We search 11 crystals that contain silicon for a density of 9.88 g/cm³, within 0.20 g/cm³. Each candidate needs its own calculation. These use LDA in SIESTA 5.4.2.

The mean atomic mass is already known for each candidate. The table lists it.

```
candidate           mean atomic mass (u)
Ti2Pt2SiGe (P-4m2)                  97.8
ZrTiSi2 (Pmn2_1)                    48.8
HfSiO4 (Pmma)                       45.1
ZrSiSnC (P3m1)                      62.5
Ca2TiSiO6 (Fm-3m)                   25.2
HfSiC2 (Pmm2)                       57.6
CoNiPt2Si4 (Pm)                     77.5
Si7Ge3PbC5 (Pm)                     42.6
Pd2PtIrSi4 (Pm)                     89.1
CoPdSi2 (P2_1/m)                    55.4
Zr2TiTaSi4 (Pmm2)                   65.5
```

Earlier data on crystals that contain silicon help here. In these, the density is mostly higher where the mean atomic mass is higher. This tells us which candidate to try.

1. We start with HfSiO4. The result is 3.35 g/cm³.
2. This is too low. So we pick a crystal with a higher mean atomic mass: Ti2Pt2SiGe, with 97.8 u. It gives 9.73 g/cm³.

The tolerance is met. We have found the crystal we were looking for.